### Search over share of Ag replaced by Li for a set mean nearest-neighbour distance in AgCl (rock salt)

The aim is to find the share of Ag replaced by Li at which the mean nearest-neighbour distance of AgCl (rock salt) reaches 2.62 Å, to within 0.01 Å. Calculations with PBEsol in Quantum ESPRESSO are used for this. Runs can be performed only at 0, 25, 50, 75 and 100 %.

The search starts at 50 %, which gives 2.67 Å.

As the value is too high and the direction is not yet known, the next run is at 0 %. It yields 2.72 Å.

From the last two runs, a linear estimate places the target at roughly 100 %. The run at 100 %, the nearest setting, yields 2.53 Å.

The target lies between the results at 50 % and 100 %, so the next run is at 75 %, between them. It gives 2.62 Å.

That meets the target of 2.62 Å within the tolerance, and the search stops after four runs.